Screening crystals of the Cu3Au type that contain gold for a specified bulk modulus

The bulk modulus of 13 crystals of the Cu3Au type that contain gold is calculated one candidate at a time, with PBEsol in VASP, until one reaches 142 GPa within 6 GPa.

Values of the formation energy, taken from earlier calculations, are listed for all candidates.

| candidate | formation energy (eV/atom) |
|---|---|
| InAu3 | -0.114 |
| Au3Pt | 0.038 |
| GaAu3 | -0.061 |
| MgAu3 | -0.405 |
| LiAu3 | -0.365 |
| AuRh3 | 0.196 |
| AlAu3 | -0.219 |
| Ni3Au | 0.076 |
| NiAu3 | 0.074 |
| Au3Rh | 0.158 |
| YAu3 | -0.539 |
| AuPt3 | 0.055 |
| AuSn3 | 0.004 |

Within crystals of the Cu3Au type that contain gold, earlier results show formation energy and bulk modulus mostly rising together, a higher formation energy with a higher bulk modulus. This guides the search. The first candidate is Au3Rh, with a bulk modulus of 198 GPa. Too high. Next is a crystal with a lower formation energy: GaAu3, at -0.061 eV/atom. It gives 148 GPa. The result is within the tolerance. This crystal is the one sought, found after two runs.